## Step by step: choosing the biaxial strain in the (010) plane for a wanted volume per atom in ZrHfO4 (Pc)

In this example we wanted to know at which biaxial strain in the (010) plane the volume per atom of ZrHfO4 (Pc) reached 11.905 Å³, within 0.020 Å³. We answered this with MACE-MPA-0 calculations in MACE 0.3.16. We could only run calculations at 0, +0.75, +1.5 and +2.25 %, so we limited the search to these settings.

The first run, at 0 %, gave 11.542 Å³. We were too low at this stage. Since stretching a crystal usually gives it more volume, we moved to +0.75 %, on the side that should correct this. That run gave 11.659 Å³.

The last two runs defined a straight line, which met the target at about +2.33 %. We chose +2.25 % as the nearest setting, and it gave 11.895 Å³. This met the target of 11.905 Å³ within the tolerance, so we stopped.

The table below lists all the runs described above, in the order in which they were made.

```json
[
  {"strain (%)": 0, "volume per atom (Å³)": 11.542},
  {"strain (%)": 0.75, "volume per atom (Å³)": 11.659},
  {"strain (%)": 2.25, "volume per atom (Å³)": 11.895}
]
```